Which of the crystals of space group Pm has the wanted minimum direct gap

We seek, among 16 crystals of space group Pm, one with a minimum direct gap of 1.428 eV (tolerance 0.100 eV). Candidates are calculated one by one with PBE in Quantum ESPRESSO 7.5. The mean atomic mass, already known for each candidate, is listed below.

| candidate | mean atomic mass (u) |
|---|---|
| ScAl2BN4 | 20.7 |
| GaIn3P4 | 67.3 |
| TiSnPb2O6 | 67.7 |
| BeCd2HgTe4 | 118.1 |
| Al7BN8 | 19.5 |
| Al3In2As3N8 | 40.5 |
| Al2GaBAs4 | 54.3 |
| HfSi2Ge3N8 | 40.3 |
| Sc4Ga3BN8 | 32.0 |
| BaCa7Zn4S12 | 44.3 |
| Ga3InN4 | 47.5 |
| Ta2NbVO10 | 47.6 |
| ScGa3In4N8 | 51.6 |
| SiGe3SnPbN8 | 48.9 |
| BaSr7Zn4S12 | 58.2 |
| Y2AlGaIn2N6 | 49.0 |

In earlier results for crystals of space group Pm, the mean atomic mass and minimum direct gap mostly move in opposite directions, a higher mean atomic mass going with a smaller minimum direct gap. This shapes the choice.

1. The first candidate is Al2GaBAs4. Its minimum direct gap comes out at 0.419 eV.
2. Below target, so the next candidate has a lower mean atomic mass. This is Sc4Ga3BN8, at 32.0 u, giving 2.334 eV.
3. A straight line through the last two results puts the target at a mean atomic mass of about 42.6 u. Of those left, BaCa7Zn4S12 is nearest (44.3 u) and gives 2.325 eV.
4. Too high, so ScGa3In4N8 is tried next, with its higher mean atomic mass of 51.6 u. Result: 0.519 eV.
5. The linear estimate for the mean atomic mass is about 47.9 u. The nearest candidate left is Ta2NbVO10 (47.6 u), giving 1.706 eV.
6. The result is too high, so a crystal with a higher mean atomic mass comes next: Y2AlGaIn2N6, with a mean atomic mass of 49.0 u. It gives 1.371 eV.

This crystal therefore meets the requirement, which ends the search.